Which of 8 crystals that contain zirconium has a band gap of 1.35 eV, within 0.04 eV? The search answers this by calculating one candidate at a time with HSEsol in the unnamed code. A prior relaxation with PBE+D3(BJ) provided the structures for these calculations. Each candidate appears below with its known mean atomic mass.

| candidate | mean atomic mass (u) |
|---|---|
| ZrSeS (P-3m1) | 67 |
| Zr2Se3S (P3m1) | 75 |
| ZrHfSi2O8 (C2/m) | 38 |
| ZrHfTi2Se8 (Pmm2) | 83 |
| Zr2TeS3 (P3m1) | 68 |
| ZrTiS4 (P-3m1) | 45 |
| ZrS2 (CdI2 type) | 52 |
| Zr3HfSe8 (P-3m1) | 90 |

Among crystals that contain zirconium, a higher mean atomic mass mostly goes with a smaller band gap. The search uses this to pick candidates. The first run is for ZrSeS. It gives 0.61 eV. The value is below the target. The next candidate should have a lower mean atomic mass. ZrS2 has 52 u, and it gives 1.35 eV. The target of 1.35 eV is reached within the tolerance. This crystal is the answer, found after two runs.